Computational screening of crystals of two elements by band gap

Using Quantum ESPRESSO with rSCAN, band gap is calculated candidate by candidate to find which of 11 crystals of two elements reaches 1.554 eV within 0.200 eV. Crystal structures were relaxed beforehand with PBE. Each candidate's mean atomic mass, available beforehand, is tabulated below.

| candidate | mean atomic mass (u) |
|---|---|
| LiBr (rock salt) | 43.42 |
| VSi (Cmmm) | 39.51 |
| CO2 (Pna2_1) | 14.67 |
| NiRu (P3m1) | 79.88 |
| SiO2 (P3_221) | 20.03 |
| ZnPt (P4/mmm) | 130.23 |
| CuI (wurtzite) | 95.22 |
| ScN (rock salt) | 29.48 |
| TiTa (Cmmm) | 114.41 |
| SiC (wurtzite) | 20.05 |
| CoPt (CsCl type) | 127.01 |

Guided by earlier results for crystals of two elements, in which a higher mean atomic mass mostly accompanies a smaller band gap, the search picks candidates accordingly.

The calculation for SiO2 comes first and returns 6.194 eV.

Next is CuI, whose mean atomic mass of 95.22 u is higher. Its result is 1.639 eV.

This identifies the crystal sought, which concludes the search.